Using PBE in VASP 6.6.1, we calculate the maximum zone-centre phonon frequency without LO shift of 11 crystals of three elements, one at a time, until we find one at 373.3 cm⁻¹ within 40.0 cm⁻¹. For each candidate, the volume per atom is already known from earlier calculations. The values are collected in the following table.

| candidate | structure | volume per atom (Å³) |
|---|---|---|
| Ga2CdTe4 | I-4 | 33.663 |
| SrHCl | P4/nmm | 19.964 |
| Zn4Te3Se | R3m | 28.017 |
| K3NbO8 | I-42m | 15.996 |
| ScHF2 | P4/mmm | 16.113 |
| Al2Ga3N5 | I-4m2 | 11.310 |
| AlInBi2 | P-4m2 | 36.579 |
| Rb2MoCl6 | Fm-3m | 29.828 |
| GaAlAs2 | R3m | 23.666 |
| OsBC | P-6m2 | 9.448 |
| LiZnP | half-Heusler | 15.837 |

Among crystals of three elements, a larger volume per atom usually goes with a lower maximum zone-centre phonon frequency without LO shift, according to earlier results. This helps us decide which candidate to try next. Starting with OsBC, we find a maximum zone-centre phonon frequency without LO shift of 1189.3 cm⁻¹. The result is above the target. We therefore move to a larger volume per atom and try Zn4Te3Se (28.017 Å³), which gives 209.4 cm⁻¹. Drawing a straight line through the last two results, we expect the target near a volume per atom of 24.911 Å³. The closest remaining candidate is GaAlAs2, at 23.666 Å³, which gives 348.4 cm⁻¹. With that, this crystal meets the target of 373.3 cm⁻¹, and no further candidates need checking.